## Tuning the volume per atom of MnCoNi2 (Pmmm) by strain along [001] under uniaxial stress

For MnCoNi2 (Pmmm), the volume per atom should reach 11.340 Å³, give or take 0.004 Å³. The setting varied is the strain along [001] under uniaxial stress, and each run uses MEAM in LAMMPS. Runs are available only at the following settings: -1, -0.5, 0, +0.5 and +1 %.

The first run, at 0 %, gives 11.318 Å³.

The value so far is too low. Since stretching a crystal usually gives it more volume, the next setting to try is +0.5 %, and it gives 11.340 Å³.

That is within the tolerance of the target, so the search ends after two runs in total.